At which biaxial strain in the (001) plane does the volume per atom of KTaO3 (cubic perovskite) reach 11.909 Å³, within 0.040 Å³? Calculations with PBEsol in SIESTA 5.4.2 answer this question. Only the following settings are available for the runs: -3.6, -2.4, -1.2 and 0 %.

Starting at −1.2 %, the calculation yields 12.378 Å³.

It is known that stretching a crystal usually gives it more volume. As the current value is too high, the next setting is −3.6 %, and it gives 11.894 Å³.

With this, the search is complete after two runs.